This memo records a search among 10 films that contain aluminium for an ionisation energy of 5.72 eV within 0.07 eV, calculating one candidate at a time with PBE in VASP.

For each candidate, band gap is already available from earlier calculations:

```
candidate,crystal structure,film,band gap (eV)
Al4C3(10-11),R-3m,11.5 Å,1.51
AlAuC2N4(010),C2/m,6.3 Å,3.43
AlGaIn2As4(010),Cm,10.5 Å,0.86
AlCuS2(110),I-42d,9.4 Å,1.51
Sc4AlN5(110),I4/mmm,6.7 Å,0.53
AlGaBiAs(11-20),R3m,8.6 Å,0.61
ScAl2InO6(001),P2_1/c,7.7 Å,1.35
AlGaO3(100),C2/m,5.2 Å,2.29
AlGa2N3(11-20),P3m1,6.4 Å,1.77
AlB2N3(010),Cm,7.9 Å,2.36
```

Within films that contain aluminium, earlier results link a larger band gap to a higher ionisation energy in most cases. The selection relies on this.

First run: AlGaBiAs(11-20), giving 4.54 eV. The last value is too low. Moving to a larger band gap, the next candidate is AlGa2N3(11-20), with 1.77 eV. It gives 5.74 eV. AlGa2N3(11-20) gives 5.74 eV, which meets the target. Search complete.